### Finding the shear strain between [100] and [001] that gives BeTeO4 (I-4) a chosen volume per atom

CHGNet 0.3.0 calculations in the chgnet package are used to find the shear strain between [100] and [001] at which the volume per atom of BeTeO4 (I-4) equals 14.983 Å³ to within 0.002 Å³. Runs are available at 0, +1.8, +3.6 and +5.4 % and at no other settings.

The search opens with a run at 0 %, which gives 15.136 Å³. With the first run at a limit of the range and its value too high, the remaining choices all lie on one side. The run at +3.6 % yields 14.988 Å³.

The last step went the right way but not far enough, so the next run is at +5.4 %, further on. It gives 14.982 Å³. The result is close enough to the target of 14.983 Å³, and no further runs are needed. Interpolation between the runs puts the setting for 14.983 Å³ itself at about +5.10 %.